Finding the share of Sn replaced by Pb that gives Si3Ge2Sn3C4 (Cm) a chosen density

Calculations with PBEsol in VASP determine the share of Sn replaced by Pb that brings the density of Si3Ge2Sn3C4 (Cm) to 6.6 g/cm³ within 0.1 g/cm³. Of all settings, only 0, 33.3, 66.7 and 100 % can be used for runs.

At 0 %: 5.4 g/cm³. 33.3 % is tried next, as the first run, made at the outermost setting, came out too low and left settings on one side only. Result: 6.0 g/cm³.

A straight line through the last two runs reaches the target at about 67 %. The nearest available setting, 66.7 %, gives 6.6 g/cm³. The search is complete after three runs, as this result lies within tolerance.